The aim is to find which of 9 crystals of space group P-4m2 has a transverse speed of sound of 2.569 km/s, within 0.100 km/s. The transverse speed of sound is calculated with PET-MAD-S 1.6 in UPET, one candidate at a time. From earlier calculations, the mean nearest-neighbour distance is known for every candidate. The values are shown below.

| candidate | mean nearest-neighbour distance (Å) |
|---|---|
| Al2PN | 2.09 |
| Li4AgAuSb2 | 2.84 |
| CdPbAs2 | 2.66 |
| TiSiC2 | 1.94 |
| Ca2CdSe2F2 | 2.48 |
| Ga2PN | 2.10 |
| B2PN | 1.74 |
| GeSn2C | 2.35 |
| Zr2AlSb3 | 2.92 |

Among crystals of space group P-4m2, a larger mean nearest-neighbour distance has mostly gone with a lower transverse speed of sound in earlier results, and the search makes use of this.

The calculation for B2PN, the first candidate, gives 7.692 km/s. Since the result is above the target, a crystal with a larger mean nearest-neighbour distance is chosen next. This is Li4AgAuSb2, whose mean nearest-neighbour distance is 2.84 Å, and its result is 1.810 km/s. From the last two results, a linear estimate puts the target at a mean nearest-neighbour distance of about 2.70 Å. The best match among the remaining candidates is CdPbAs2, with 2.66 Å. It gives 1.688 km/s. The result for CdPbAs2 moved away from the target, against the rule of thumb, so the mean nearest-neighbour distance is not the only factor that matters. The search continues. Since the result is below the target, a crystal with a smaller mean nearest-neighbour distance is chosen next. This is Ca2CdSe2F2, whose mean nearest-neighbour distance is 2.48 Å, and its result is 2.529 km/s. This is close enough to the target of 2.569 km/s, and the search among the crystals ends here.